# Worked example: searching crystals that contain barium for a given maximum zone-centre phonon frequency without LO shift

Among 17 crystals that contain barium, we search for one with a maximum zone-centre phonon frequency without LO shift of 366 cm⁻¹ within 30 cm⁻¹, calculating each candidate separately with r2SCAN in VASP. For each candidate, the volume per atom from earlier calculations is listed here.

\begin{tabular}{lrr}
\hline
candidate & structure & volume per atom (Å³) \\
\hline
BaPb2P2 & P-3m1 & 31.6 \\
BaO2 & I4/mmm & 16.6 \\
BaTiO3 & Amm2 & 13.1 \\
Ba2AgSb & Heusler & 36.1 \\
BaSrZr2O6 & R3m & 14.6 \\
Ba2TaFeO6 & Fm-3m & 13.4 \\
BaSnN3 & cubic perovskite & 15.5 \\
BaGa2 & P6/mmm & 28.9 \\
Ba3BiN & Pm-3m & 34.1 \\
Ba3SbN & Pm-3m & 33.5 \\
BaPd2P2 & P4/mmm & 20.9 \\
BaCd2P2 & P-3m1 & 25.8 \\
Ba2TiNbO6 & P4/mmm & 13.3 \\
Ba2MnWO6 & Fm-3m & 13.9 \\
BaAl4 & I4/mmm & 23.7 \\
BaPtSi3 & I4mm & 19.7 \\
Ba2CdWO6 & Fm-3m & 14.7 \\
\hline
\end{tabular}

Earlier results for crystals that contain barium show that those with a larger volume per atom mostly have a lower maximum zone-centre phonon frequency without LO shift. This guides the choice of the next candidate.

For Ba2AgSb, the first candidate, the result is 92 cm⁻¹. To bring the value up, the next candidate has a smaller volume per atom: BaGa2 (28.9 Å³). It returns 191 cm⁻¹. From a linear estimate, the target corresponds to a volume per atom near 16.2 Å³. The closest remaining crystal is BaO2, at 16.6 Å³, and its result is 911 cm⁻¹. The last two results, joined by a straight line, point to a volume per atom of about 25.9 Å³. Nearest among those left is BaCd2P2 (25.8 Å³), which yields 258 cm⁻¹. A straight line through the last two results puts the target at a volume per atom of about 24.3 Å³. Of the remaining candidates, BaAl4 (23.7 Å³) comes nearest and gives 329 cm⁻¹. Next, a linear estimate gives a volume per atom of about 22.6 Å³, and BaPd2P2, with 20.9 Å³, is the closest candidate left. It gives 344 cm⁻¹. With this crystal the search ends after six runs.